This section records a search for the biaxial strain in the (001) plane that brings the density of K2Se (antifluorite) to 2.530 g/cm³, with a tolerance of 0.005 g/cm³. All runs use LDA in VASP 6.6.1. Calculations are available only at the following settings: -1.6, -0.8, 0, +0.8 and +1.6 %.

The first run, at 0 %, gives 2.508 g/cm³.

Because stretching a crystal usually lowers its density, a value that is too low points the search towards −1.6 %, where the result is 2.557 g/cm³.

A straight line through the last two runs reaches the target at about −0.72 %. The nearest available setting is −0.8 %, which gives 2.532 g/cm³.

This value is acceptable, being within the tolerance, and the search concludes with three runs in all.